Effective electron mass of crystals that contain germanium: search for a target value

The aim was to find which of 13 crystals that contain germanium had an effective electron mass of 0.536 mₑ, within 0.020 mₑ. The effective electron mass was calculated for one candidate at a time with mBJ in VASP 6.6.1. Relaxation of the structures had been done with PBE, ahead of the calculations listed here.

The table below lists the band gap of each candidate, taken from earlier calculations.

```
candidate              band gap (eV)
Zn2SiGeN4 (Pc)                   3.5
Si4GeC5 (R3m)                    2.8
Ge2BiSbSe5 (Cm)                  0.5
Mg2ZrGeO6 (R3)                   5.5
Hf3Si2Ge2SnO16 (Pmm2)            3.3
Al2SiGeO7 (Cm)                   5.3
ZrGe2N4 (R3m)                    1.8
ScTaGe2O6 (Fm-3m)                2.6
HfSi4GeN8 (Pm)                   3.8
ZrSi2GeSn2N8 (Pm)                2.2
Mg4Si3GeN8 (P1)                  4.8
HfSi3GeSnN8 (Pm)                 3.0
SiGePb2O8 (C2/m)                 0.5
```

The candidates were ordered using earlier results for crystals that contain germanium: in those, a larger band gap mostly meant a larger effective electron mass.

For Mg4Si3GeN8, the first candidate, the effective electron mass came out as 0.373 mₑ.

The value was below the target. A larger band gap was needed, and Mg2ZrGeO6, at 5.5 eV, gave 0.913 mₑ.

A linear estimate from the last two results pointed to a band gap of about 5.0 eV. The nearest remaining candidate was Al2SiGeO7 (5.3 eV), which gave 0.539 mₑ.

Its result matched 0.536 mₑ within the tolerance, which made it the crystal looked for.